Which of the 9 crystals that contain tin has a band gap of 2.60 eV? A result within 0.09 eV is accepted, and the band gap is obtained for each candidate separately from HSE06 calculations in VASP 6.6.1. The geometries were taken from an earlier relaxation carried out with r2SCAN.

The following table gives the known mean atomic mass of every candidate.

| candidate | mean atomic mass (u) |
|---|---|
| SnO2 (P4_2/nmc) | 50.24 |
| Cu2HgSnTe4 (I-42m) | 119.60 |
| SnC (zinc blende) | 65.36 |
| ZrTiSn2O6 (Pmm2) | 47.25 |
| ZnSn4S5 (I4/mmm) | 70.05 |
| GeSn3O8 (Cmmm) | 46.40 |
| HfSnS4 (I-4) | 70.91 |
| SnPb2Se3 (P-3m1) | 128.34 |
| ZnCuAgSnS4 (I-4) | 60.47 |

Earlier results for crystals that contain tin show that those with a higher mean atomic mass mostly have a smaller band gap. This is used to guide the choice of the next candidate.

The first candidate chosen is SnC. Its band gap is calculated as 1.58 eV.

This is too low, so a crystal with a lower mean atomic mass is taken next: GeSn3O8, whose mean atomic mass is 46.40 u. It gives 2.87 eV.

A straight-line estimate gives a mean atomic mass of approximately 50.37 u for the target. Of the candidates left, SnO2 lies nearest, at 50.24 u, and a value of 2.63 eV is found.

The search is concluded here, as this crystal gives the required value.